# Among crystals of 5 elements, a crystal with the wanted band gap

The task is to find, among 9 crystals of 5 elements, a crystal whose band gap lies within 0.100 eV of 1.451 eV. Candidates are calculated one after the other with HISS+SOC in the unnamed plane-wave code. The calculations start from structures that had been relaxed beforehand with HSE06. The candidates are listed below together with their known mean atomic masses.

| candidate | mean atomic mass (u) |
|---|---|
| Cu2SeC2SN2 (Pm) | 36 |
| MgAg2GeSe2S2 (Fmm2) | 67 |
| CdAg2SnTe3S (Cc) | 108 |
| Ag2HgGeSe2S2 (Fmm2) | 89 |
| Cu4SeC4S3N4 (R3m) | 33 |
| Cu4Se3C4SN4 (R3m) | 39 |
| CdAg2SnTe3S (P1) | 108 |
| CdAg2GeSe2S2 (Fmm2) | 78 |
| ZnAg2GeSe2S2 (Fmm2) | 72 |

Since earlier results for crystals of 5 elements show that those with a higher mean atomic mass mostly have a smaller band gap, the mean atomic mass of each candidate offered a guide to where its band gap would lie.

Starting with CdAg2SnTe3S (Cc), the calculation gives 0.816 eV.

This is below the target, and Ag2HgGeSe2S2 is chosen next for its lower mean atomic mass of 89 u. It yields 1.193 eV.

The last two results, joined by a straight line, point to a mean atomic mass of about 76 u. Running CdAg2GeSe2S2 (78 u), the nearest remaining, gives 1.538 eV.

With this, the search has found the crystal it was looking for after three runs.